Which of 13 crystals of the CsCl type has a volume per atom of 20.37 Å³, within 0.40 Å³? We calculate the volume per atom for one candidate at a time, with PBEsol+U in VASP.

Each candidate comes with a known mean atomic mass, listed below.

```
candidate,mean atomic mass (u)
MgCd,68.36
MgSc,34.63
GdCu,110.40
GdCd,134.83
TiAl,37.42
LiGd,82.09
MnAl,40.96
CdAg,110.14
ScAg,76.41
LiAg,57.41
GdAg,132.56
ScAl,35.97
LaAg,123.39
```

For crystals of the CsCl type, earlier results link the two properties: when the mean atomic mass is higher, the volume per atom is mostly larger. We choose candidates with this in mind.

First we calculate GdAg. We get 23.53 Å³.

This is too high. So we pick a crystal with a lower mean atomic mass: CdAg, with 110.14 u. It gives 18.17 Å³.

The last two results give a linear estimate: a mean atomic mass of about 119.34 u. We take LaAg, at 123.39 u, as the nearest remaining candidate. It gives 26.39 Å³.

The linear estimate gives a mean atomic mass of about 113.69 u. Of the crystals left, GdCu lies nearest, at 110.40 u. We get 20.70 Å³.

So this crystal is the one we want. The search ends.